# Search over pressure for the target maximum zone-centre phonon frequency without LO shift of Rb2S (antifluorite)

The aim here is to find the pressure at which Rb2S (antifluorite) has a maximum zone-centre phonon frequency without LO shift of 163.7 cm⁻¹, to within 2.0 cm⁻¹. The runs were done with PBE+D3(BJ) in Quantum ESPRESSO. Bear in mind that we can only look at 0, 1, 2 and 3 GPa, since those are the settings for which runs can be done here.

A first calculation at 3 GPa yields 187.9 cm⁻¹. The first run sat at one end of the available settings and its value came out too high. That leaves only the settings on one side, so the next run uses 1 GPa, which gives 163.5 cm⁻¹. This is within the tolerance of the target, so the search stops here after two runs. An interpolation between the runs puts the point where the value equals 163.7 cm⁻¹ at about 1.02 GPa.